Searching crystals of space group R3m for a chosen bulk modulus

The task is to find which of 8 crystals of space group R3m has a bulk modulus of 33.22 GPa, within 0.90 GPa. We shall calculate the bulk modulus with rVV10 in VASP, taking one candidate after another. Before we begin, it helps to look at the mean nearest-neighbour distance of each candidate, known from earlier calculations.

```
candidate  mean nearest-neighbour distance (Å)
GeTe                                     2.880
BN                                       1.453
Ge4Se3S                                  2.615
WTe2                                     2.774
MoTe2                                    2.770
MoSe2                                    2.574
Ge4SeS3                                  2.579
WS2                                      2.443
```

We can use earlier results for crystals of space group R3m here: those with a larger mean nearest-neighbour distance mostly have a lower bulk modulus, so this guides the choice.

The first candidate is Ge4SeS3. Its bulk modulus comes out as 40.81 GPa. Since the value is too high, we look for a larger mean nearest-neighbour distance. Ge4Se3S has 2.615 Å, and its result is 38.18 GPa. The result is above the target, so the next candidate should have a larger mean nearest-neighbour distance. We choose MoTe2, with 2.770 Å, and get 40.87 GPa. This time the rule of thumb fails: MoTe2 is further from the target than before. So mean nearest-neighbour distance is not all that counts, and we keep going. We are above the target, so we go to GeTe, whose mean nearest-neighbour distance is larger at 2.880 Å. This gives 33.14 GPa. The result is near enough to 33.22 GPa, and this crystal is the one we wanted.